The effective hole mass of crystals of space group R3m: locating a match

The task: find, among 11 crystals of space group R3m, a crystal whose effective hole mass equals 0.18 mₑ to within 0.01 mₑ. r2SCAN+D3(BJ) calculations in VASP handle one candidate at a time. A relaxation with PBEsol provides the crystal structures used here. For each candidate, the table gives the minimum direct gap known from earlier calculations.

| candidate | minimum direct gap (eV) |
|---|---|
| Al5Sb4As | 0.801 |
| Al5As4P | 2.558 |
| AlIn4As5 | 0.454 |
| Al5As3P2 | 2.587 |
| MgZnSe2 | 2.261 |
| Al6GaN7 | 3.824 |
| Ga2In3P5 | 1.028 |
| Zn2AsI | 0.809 |
| AlIn4Sb5 | 0.407 |
| CsGeBr3 | 0.685 |
| Ga5As4P | 1.150 |

For crystals of space group R3m, earlier results link a larger minimum direct gap mostly to a larger effective hole mass. We pick candidates with this in mind. First we compute AlIn4As5 and find an effective hole mass of 0.09 mₑ. The value lies below the target, so the next candidate has a larger minimum direct gap: Zn2AsI at 0.809 eV, giving 0.19 mₑ. With this the target 0.18 mₑ is reached, and this crystal is our answer. The search uses two runs.